The aim is the pressure at which Ti3SbO2 (P-3m1) has a change in volume per atom of -3.5 % (tolerance 0.2 %). Runs were done with SOGGA11 in VASP. The setting can only take the values 3, 6, 9 and 12 GPa.

The initial calculation at 3 GPa gives -1.8 %.
Too high at the extreme setting means the remaining settings are all on one side. The next run uses 9 GPa and returns -5.0 %.
From a linear estimate the target lies at about 6.2 GPa, so next is 6 GPa, the closest available. It gives -3.5 %.
That is close enough to -3.5 % to be within the tolerance, so no further runs are needed.

The full list of runs, in order of execution:

| pressure (GPa) | change in volume (%) |
|---|---|
| 3 | -1.8 |
| 9 | -5.0 |
| 6 | -3.5 |